**The biaxial strain in the (001) plane at which SiGe (Cm) reaches a given mean nearest-neighbour distance**

Goal: the biaxial strain in the (001) plane where SiGe (Cm)'s mean nearest-neighbour distance comes to 2.428 Å, within 0.001 Å. Calculations are done with PBE in GPAW. The choice of setting is limited to 0, +1, +2 and +3 %.

The first run is at 0 %. It gives 2.409 Å.

The result is too low. Recall that stretching a crystal usually moves its atoms apart. We therefore try +1 % and get 2.418 Å.

A straight line through the last two runs reaches the target at about +2.1 %. The nearest available setting is +2 %. It gives 2.428 Å.

This is within the tolerance. The search ends.